We determine the share of Te replaced by Se at which the density of SnTe (rock salt) reaches 6.20 g/cm³, within 0.01 g/cm³, using PET-MAD-S 1.6 calculations in UPET 0.3.1. Calculations are available only at 0, 25, 50, 75 and 100 %.

Starting at 50 %, we obtain 6.12 g/cm³.

Since the result falls short of the target and the direction of change is not yet known, a second run follows at 0 %, yielding 6.27 g/cm³.

Drawing a straight line through the last two results gives about 23 % for the target. At 25 %, the nearest setting available, the result is 6.20 g/cm³.

The target of 6.20 g/cm³ is thus met within the tolerance, and the search stops here.